Suppose we need the band gap of Ce3ZrO8 (C2/m) to be 1.988 eV, to within 0.010 eV. At which pressure does that happen? Calculations with PBEsol in VASP can tell us. Keep in mind that runs can only be done at the following settings: 0, 5, 10 and 20 GPa.

To begin, a run at 20 GPa yields 2.215 eV. At this point the search has one direction open: the first run used an end setting and its value was too high. So 10 GPa is next, and it gives 2.108 eV. Using a straight line through the two latest results, the estimate is about -1.2 GPa. The closest setting we can use is 0 GPa, and it yields 1.982 eV. This meets the target of 1.988 eV: at 0 GPa, the result is 1.982 eV, found after three runs in total.

For reference, here are all the runs from this walkthrough, listed in the order they were carried out.

| pressure (GPa) | band gap (eV) |
|---|---|
| 20 | 2.215 |
| 10 | 2.108 |
| 0 | 1.982 |